The target was a minimum direct gap of 3.86 eV, within 0.10 eV, and the candidates were 12 crystals of space group Pm. I calculated them one at a time with mBJ in VASP. The geometries came from an earlier relaxation with PBE.

Each candidate's mean atomic mass was known in advance and is given here.

| candidate | mean atomic mass (u) |
|---|---|
| Mg3Zn4CdS8 | 43.96 |
| MgZn2CdSe4 | 72.92 |
| ScGa3In4N8 | 51.59 |
| AlBP2 | 24.93 |
| AlGaIn2Sb4 | 101.67 |
| In3BN4 | 51.41 |
| MgZn2CdO4 | 41.43 |
| Ga4SbAs2P | 72.68 |
| Si4GeSnN8 | 29.70 |
| Al3Ga3In2N8 | 39.49 |
| Al3BN4 | 18.47 |
| Mg3Zn4CdO8 | 35.93 |

For crystals of space group Pm, a higher mean atomic mass had mostly gone with a smaller minimum direct gap in earlier results. I chose candidates with that in mind.

My first pick was Al3Ga3In2N8, with a result of 1.94 eV.

Since the value was too low, I went for Al3BN4, with a lower mean atomic mass of 18.47 u. It came out at 5.26 eV.

A straight line through the last two results put the target at a mean atomic mass of about 27.33 u. Of the crystals left, Si4GeSnN8 came nearest (29.70 u), and it gave 3.81 eV.

With this crystal inside the tolerance, the search was complete after three runs.